The target is a volume per atom of 35.721 Å³ for Rb2HfCdSe4 (P-6m2), with a tolerance of 0.040 Å³. The setting varied is biaxial strain in the (0001) plane. Each run is a PBE calculation in GPAW. The choice of setting is limited to -0.75, 0, +0.75 and +1.5 %.

Starting at 0 % gives a value of 36.003 Å³.

A value that is too high calls for a change of setting. It is known that stretching a crystal usually gives it more volume. This points to -0.75 %. With -0.75 %, the value is 35.733 Å³.

This is within the tolerance of the target. The search ends.